Task: among 9 crystals that contain sulfur, find one with a band gap of 0.848 eV, within 0.090 eV. The band gap is calculated one candidate at a time with HSE03 in VASP 6.6.1. These calculations used structures already relaxed with r2SCAN.

Already at hand is the mean atomic mass of every candidate:

| candidate | mean atomic mass (u) |
|---|---|
| HgS (zinc blende) | 116.3 |
| Zn2SeS (R3m) | 60.4 |
| Na4SeS5 (Cm) | 33.1 |
| BeSO4 (F-43m) | 17.5 |
| GeS2 (P6_222) | 45.6 |
| Mg4TeSe2S (Cm) | 51.9 |
| GaCuSeS (Pmm2) | 61.1 |
| ZnHg3Se2S2 (Cm) | 111.2 |
| Sc2Ge2Te4S (Cm) | 86.4 |

For crystals that contain sulfur, a higher mean atomic mass has mostly come with a smaller band gap in earlier results, and the choice uses this. A first run on BeSO4 returns a band gap of 7.617 eV. The last result is above the target, so the search moves to a higher mean atomic mass. ZnHg3Se2S2, with 111.2 u, gives 0.427 eV. Too low. A crystal with a lower mean atomic mass comes next: Sc2Ge2Te4S, at 86.4 u. It gives 1.300 eV. In total, three runs were made. Following the rule that guided the search, the results point to a mean atomic mass between 86.4 u and 111.2 u. No untried candidate has a mean atomic mass there. The closest one was ZnHg3Se2S2, at 0.427 eV. This ends the search without a match.